For Li (bcc), I searched for the pressure that gives a Drude plasma energy of 6.861 eV within 0.010 eV, using calculations with PBE in Quantum ESPRESSO 7.5. Runs were possible only at 0, 0.5, 1 and 2 GPa, so I had to choose from these values.

For a starting point I chose 2 GPa. This gave 6.984 eV. Since I had started at one end of the range and the result was too high, I could only move in one direction. I chose 1 GPa next, and it gave 6.862 eV. That is close enough to the target of 6.861 eV, and the search ended after two runs.